Which of 10 crystals of space group Cm that contain sulfur has an effective hole mass of 0.564 mₑ, within 0.040 mₑ? The effective hole mass is calculated with PBE+D3(BJ) in VASP, one candidate at a time.

Earlier calculations give the band gap of each candidate, listed below.

| candidate | band gap (eV) |
|---|---|
| Ta2BiPS4O4 | 2.141 |
| In6Te4SeS | 0.407 |
| Si2Se3S | 1.713 |
| Bi3SbTe3SeS2 | 0.537 |
| NbReSe2S2 | 0.462 |
| Hf3SeS5 | 0.724 |
| Al2GaSe2S | 1.218 |
| Mo2Se3S | 0.723 |
| ZrHf2Se2S4 | 0.540 |
| Ga7InSe4S4 | 1.067 |

The choice is guided by earlier results for crystals of space group Cm that contain sulfur: in these, a larger band gap mostly accompanies a larger effective hole mass.

Starting with In6Te4SeS, the result is 0.253 mₑ. As the value is below the target, Hf3SeS5 is tried next, having a larger band gap (0.724 eV). It yields 0.569 mₑ. This crystal is the one sought, and the search ends here.